At which pressure does the effective hole mass of ZnCO3 (R-3c) come to 1.568 mₑ, to within 0.004 mₑ? This is answered here by PBEsol calculations using VASP. Only the settings 0, 5, 10, 15 and 20 GPa can be used for runs.

The initial run is carried out at 15 GPa and gives 1.579 mₑ. Too high a value is obtained, and with one run alone the direction cannot be judged. A second run at 5 GPa gives 1.624 mₑ. Moving this way led away from the target, so the next run is made at 20 GPa, yielding 1.570 mₑ. The result agrees with the target, 1.568 mₑ, to within the tolerance. The search is therefore stopped.